# Adjustment of share of Se replaced by S to set the maximum zone-centre vibration frequency of InSe (rock salt)

Sought: the share of Se replaced by S that gives InSe (rock salt) a maximum zone-centre vibration frequency of 140 cm⁻¹ ± 3 cm⁻¹. Method: r2SCAN. Program: the unnamed code. Calculations are available only at 0, 25, 50 and 75 %.

The first run, at 50 %, gives 174 cm⁻¹.

Too high, and with a single point the direction is undetermined. A second run at 0 % yields 138 cm⁻¹. This meets the target within the tolerance. No further runs were made.